### Matching the maximum zone-centre phonon frequency without LO shift of KTaO3 (cubic perovskite) to a target value through the strain along [111] under uniaxial stress

At which strain along [111] under uniaxial stress does the maximum zone-centre phonon frequency without LO shift of KTaO3 (cubic perovskite) come to 545.08 cm⁻¹, within 2.00 cm⁻¹? This is determined with r2SCAN in the unnamed code. No settings other than -4.5, -3, -1.5 and 0 % were considered in the runs.

A first run at 0 % gives 530.08 cm⁻¹. A value that is too low was obtained in the first run, which used the extreme setting. Only one side is therefore left, and -3 % is run next, giving 558.72 cm⁻¹.

A linear estimate from the last two runs places the target at about -1.6 %, so the nearest available setting, -1.5 %, is used. It gives 544.37 cm⁻¹. The target of 545.08 cm⁻¹ is met within the tolerance, and the search is stopped.